**Selection of a crystal with a target elastic constant C33 from crystals that contain rhodium**

Calculations with MACE-MPA-0 in MACE 0.3.16 are used to identify which of 9 crystals that contain rhodium has an elastic constant C33 of 261 GPa, within 10 GPa. The candidates are treated one at a time. For each candidate, the volume per atom has been obtained in earlier calculations. These values are as follows.

```
candidate  structure  volume per atom (Å³)
NiRh2Ru         P3m1                13.317
Co2PtRh         P3m1                13.297
TaAlCoRh        P4mm                13.897
TaAl3Rh2        P4mm                14.631
AlCu6Rh        P-6m2                12.569
Y2ZnRh        P4/mmm                21.529
LaInRh2Pb       I4mm                23.645
AuRhSn2        P-3m1                21.268
Na4RhO4         I4/m                13.730
```

In earlier results for crystals that contain rhodium, the volume per atom and the elastic constant C33 mostly move in opposite directions: a larger volume per atom goes with a lower elastic constant C33. This is used to select candidates.

The search begins with Na4RhO4, which gives 96 GPa.

As the value falls short of the target, the next candidate is chosen with a smaller volume per atom. This is AlCu6Rh (12.569 Å³), which yields 256 GPa.

The search is complete, since this crystal meets the target, 261 GPa.